The question here is at which strain along [001] under uniaxial stress the static permittivity of PbTiO3 (P4mm) reaches 34.3, within 0.2. I answered it with PBE calculations in Quantum ESPRESSO 7.5. I should say that runs are possible at -2.25, -1.5, -0.75 and 0 % and at nothing in between.

The first run was at 0 %, with a result of 32.7. Next comes -0.75 %, with a result of 33.7. The reason for this choice is that the first run, at an end of the available settings, gave a value that was too low, which leaves only one side open.

A linear estimate from the last two runs gives about -1.20 %. The next run was therefore at -1.5 %, the nearest available setting, with a result of 34.7. Neither -1.5 % nor -0.75 % gives a result within the tolerance, although they are neighbouring settings and 34.3 lies between their results. Of the two, -1.5 % comes closest, at 34.7. Drawing a straight line between the two results puts the target at about -1.20 %.